### The biaxial strain in its plane needed for a chosen mean nearest-neighbour distance in Bi3SbTe6 (single layer)

For Bi3SbTe6 (single layer), which biaxial strain in its plane brings the mean nearest-neighbour distance to 3.0640 Å, within 0.0010 Å? We calculate it with MS2, using VASP. Any run has to use one of 0, +0.8, +1.6 and +3.2 %. Settings in between are not available.

We start at 0 % and get 3.0388 Å. The value so far is too low. Since stretching a crystal usually moves its atoms apart, the next setting to try is +0.8 %, and it gives 3.0454 Å. Fit a straight line to the last two results and the target lands at roughly +3.05 %. At +3.2 %, the nearest setting, we get 3.0642 Å. That lands within the tolerance around the target 3.0640 Å, and we stop.